Search among 11 crystals that contain carbon for a bulk modulus of 251.49 GPa, tolerance 4.00 GPa. Method: PET-MAD-S 1.6 in UPET 0.3.1, one candidate per run.

Earlier calculations give the formation energy of each candidate:

```
candidate  structure  formation energy (eV/atom)
Ti3Ta2CN4         Cm                      -1.339
Si5Ge2C3       I-4m2                       0.180
Nb4CN3         P-3m1                      -1.181
Zr3HfCN3         R3m                      -1.774
ZrWC            P3m1                      -0.417
HfTi2C3         C2/m                      -1.054
TaNbWC3         I4mm                      -0.400
TaNbVCN2        Amm2                      -0.916
Si3PbC4         Pmm2                       0.245
Hf2Si3C5         R3m                      -0.167
TaSi5C6         P3m1                      -0.227
```

Guide for the choice: among crystals that contain carbon, a higher formation energy has mostly come with a lower bulk modulus in earlier results.

Run 1 is HfTi2C3. The bulk modulus comes out at 225.94 GPa.

Too low. Next is a crystal with a lower formation energy: Ti3Ta2CN4, at -1.339 eV/atom. It gives 250.26 GPa.

The target was 251.49 GPa. This crystal meets it, so the search stops.